Here is the search for a band gap of 1.182 eV, within 0.100 eV, among 13 crystals of two elements. Each candidate was calculated in turn with PBE in Elk 10.4.9. All structures had been relaxed beforehand with rVV10.

Below is the mean atomic mass of each candidate, which was known beforehand.

| candidate | structure | mean atomic mass (u) |
|---|---|---|
| GaN | P-6m2 | 41.9 |
| AlN | P6_3/mmc | 20.5 |
| MoS2 | P6_3/mmc | 53.4 |
| MoTe2 | P6_3/mmc | 117.0 |
| MoSe2 | P6_3/mmc | 84.6 |
| CoI2 | C2/m | 104.2 |
| MoTe2 | R3m | 117.0 |
| BN | P6_3/mmc | 12.4 |
| WTe2 | R3m | 146.3 |
| SnI2 | CdI2 type | 124.2 |
| AlN | P-6m2 | 20.5 |
| BN | Fmm2 | 12.4 |
| GaN | P6_3/mmc | 41.9 |

The guide here was a trend from earlier results for crystals of two elements, in which a higher mean atomic mass mostly comes with a smaller band gap.

First up was AlN (P-6m2), with a result of 1.875 eV. Since the result was too high, I moved to a crystal with a higher mean atomic mass, MoS2 (53.4 u), and got 0.873 eV. The value was below the target. Going to a lower mean atomic mass meant GaN (P-6m2), at 41.9 u, which gave 1.154 eV. This one fits, and the search ended after three runs.